Among 12 crystals that contain boron, we seek one whose band gap is 3.752 eV, within 0.100 eV. Calculations with PW91 in PySCF 2.15.1 check the candidates one at a time. A separate method, PBE, was used earlier to relax the crystal structures. The table below gives the mean atomic mass of each candidate, which is known in advance.

\begin{tabular}{lrr}
\hline
candidate & structure & mean atomic mass (u) \\
\hline
Al3BN4 & P-43m & 18 \\
Zr2CrB2 & P4/mbm & 51 \\
B4P3N & P-43m & 19 \\
B2PN & P-4m2 & 17 \\
BN & zinc blende & 12 \\
B4PN3 & P-43m & 15 \\
Al2GaBP4 & Pm & 32 \\
AlB3N4 & P-43m & 14 \\
BAs & zinc blende & 43 \\
W2B & I4/mcm & 126 \\
BP & zinc blende & 21 \\
AlBN2 & P-4m2 & 16 \\
\hline
\end{tabular}

Among crystals that contain boron, a higher mean atomic mass mostly goes with a smaller band gap, according to earlier results. The search uses this to pick the next candidate.

We start with B4PN3. The result is 1.768 eV. That is too low. So the next crystal should have a lower mean atomic mass. We pick BN, with 12 u. It gives 4.590 eV. Too high. AlB3N4 has a higher mean atomic mass, namely 14 u, so it comes next. It gives 3.688 eV. That matches the target of 3.752 eV. The search ends here, after three runs.